At what share of P replaced by Sb does the linear thermal expansion coefficient at 300 K of BP (zinc blende) come to 3.5 ×10⁻⁶/K, within a tolerance of 0.1 ×10⁻⁶/K? Calculations with PBEsol in VASP 6.6.1 are used to find out. For this question the available runs cover 0, 25, 50, 75 and 100 % only.

The first run, at 50 %, gives 4.0 ×10⁻⁶/K.

That is above the target, but one run alone does not reveal the direction to take. A second run at 100 % yields 4.6 ×10⁻⁶/K.

Taking a straight line through the previous two runs, the target falls at about 8 %, and the closest setting that can be used, 0 %, produces 2.9 ×10⁻⁶/K.

By a linear estimate from the last two runs, the target should lie near 35 %. Using the closest available setting, 25 %, gives 3.5 ×10⁻⁶/K.

The value is close enough to the target of 3.5 ×10⁻⁶/K, which ends the search after four runs.